At which biaxial strain in the (100) plane does the density of ZrSiO4 (I4_1/amd) come to 4.632 g/cm³, to within 0.005 g/cm³? This is answered here by r2SCAN calculations using VASP. No settings other than 0, +0.5, +1 and +1.5 % are available for runs.

The first run, at +1.5 %, gives 4.528 g/cm³. So far the value is too low. It is known that stretching a crystal usually lowers its density, and the search is therefore moved to +1 %, where 4.561 g/cm³ results.

A linear estimate from the last two results places the target near −0.08 %. The closest setting available is 0 %, which yields 4.629 g/cm³. The result agrees with the target, 4.632 g/cm³, to within the tolerance. The search is therefore stopped.